### The effective electron mass of crystals that contain magnesium and the search for a target value

We search 13 crystals that contain magnesium for an effective electron mass of 0.308 mₑ, within 0.020 mₑ, and calculate the effective electron mass for one candidate at a time with PBE in the unnamed plane-wave code.

Earlier calculations supply the band gap for all candidates, and I list them here.

```
candidate     structure  band gap (eV)
MgZnSi2P3N           P1           1.43
Mg4ZnCd2O7           Cm           1.13
MgZnCd2S2O2        Amm2           1.09
MgZnSnO4           Imma           0.90
BaSr2MgGe2O8      P-3m1           3.75
Mg3Al2N4           C2/c           2.67
Mg2Cd2TeSe3        P3m1           0.93
MgZnCd2S3O           Pm           0.70
MgZnSiGeO6           R3           3.40
MgZnSe2             R3m           1.55
MgS              P6_3mc           3.37
Mg2Pb2TeSe3        P3m1           1.52
MgZr4ZnO10         Amm2           4.27
```

Earlier results for crystals that contain magnesium show that those with a larger band gap mostly have a larger effective electron mass. I use this to guide the choice.

We start with Mg2Cd2TeSe3, whose effective electron mass comes out at 0.120 mₑ.

The value falls short of the target. We therefore try MgZnSi2P3N, which has a larger band gap of 1.43 eV, and obtain 0.294 mₑ.

The result falls within the tolerance, so this is the crystal the search is after.